At which strain along [100] under uniaxial stress does the density of Co3NiSi8 (Cmmm) reach 4.91 g/cm³, within 0.01 g/cm³? Calculations with PBE in VASP answer this. Runs can be made at 0, +1.5, +3 and +4.5 % only.

A first calculation at 0 % yields 4.94 g/cm³.

The result so far was too high. Since stretching a crystal usually lowers its density, the next run used +1.5 %. It gave 4.91 g/cm³. This is close enough to the target. The search took two runs in all.